Using CP2K 2026.2 at the LDA level, we search for the shear strain between [1-100] and [0001] at which Y2Sc2Al3N7 (R-3m) attains a minimum direct gap of 1.158 eV, to within 0.010 eV. Prior to these calculations, all structures were relaxed using PBE. Runs are available exclusively at 0, +1.8, +3.6 and +5.4 %, and no intermediate settings were examined.

The first calculation, at 0 %, gives 1.211 eV. The starting setting lay at the end of the available range and produced a value that was too high. Only settings on one side are thus admissible, and +1.8 %, tested next, gives 1.153 eV. This value meets the target within the tolerance, and no further calculations are required. The interpolated setting for exactly 1.158 eV is approximately +1.64 %.